# Matching a required density of states near the Fermi level among films that contain palladium

Among 11 films that contain palladium, one with a density of states near the Fermi level of 0.75 states/eV per atom, within 0.03 states/eV per atom, is sought. Calculations use r2SCAN in the unnamed plane-wave code, one candidate per run.

The table lists the mean nearest-neighbour distance of every candidate, taken from earlier calculations.

| candidate | crystal structure | film | mean nearest-neighbour distance (Å) |
|---|---|---|---|
| AlPd8(001) | I4/mmm | 5.8 Å | 2.63 |
| Pd2Ir7Ru5Si14(110) | – | 15 Å, Pd at the surface | 2.45 |
| BaPdAs(11-20) | P-6m2 | 6.5 Å | 2.74 |
| PdAsSe(110) | P2_13 | 12.9 Å | 2.43 |
| Ta2Ni5Pd5Si5Ge3(100) | – | 8 Å, Ta at the surface | 2.36 |
| CoPdO2(10-10) | R-3m | 4.1 Å | 1.85 |
| Ni4PdPt2(11-20) | R3m | 4.0 Å | 2.45 |
| Pd2Te3(10-10) | R-3 | 8.1 Å | 2.62 |
| MgPd2Pt5(100) | I4/mmm | 9.7 Å | 2.72 |
| Ni2Pd3PtSi3(010) | Amm2 | 5.3 Å | 2.31 |
| ScZnPd(100) | Cmcm | 4.3 Å | 2.62 |

Among films that contain palladium, a larger mean nearest-neighbour distance has mostly gone with a higher density of states near the Fermi level in earlier results. The search uses this to choose candidates.

Ta2Ni5Pd5Si5Ge3(100) is calculated first and gives 0.50 states/eV per atom. ScZnPd(100) follows, chosen for its larger mean nearest-neighbour distance of 2.62 Å. Result: 0.74 states/eV per atom. The result lies within the tolerance, so the search stops at this crystal.